I wanted to know at which biaxial strain in the (100) plane the density of TiSiO4 (I4_1md) reaches 4.14 g/cm³, within 0.01 g/cm³. I answered this with calculations using rigid-ion Morse in LAMMPS. Only the settings -1.5, -0.75, 0, +0.75 and +1.5 % are open to calculation here.

A first calculation at 0 % gives 4.11 g/cm³. So far the value is too low. Since stretching a crystal usually lowers its density, I moved to -1.5 %, which gives 4.19 g/cm³. The linear estimate from the last two runs is about -0.56 %. I used -0.75 %, the nearest setting available, and it gives 4.15 g/cm³. I accepted this value, since it lies within the tolerance, and made no further runs.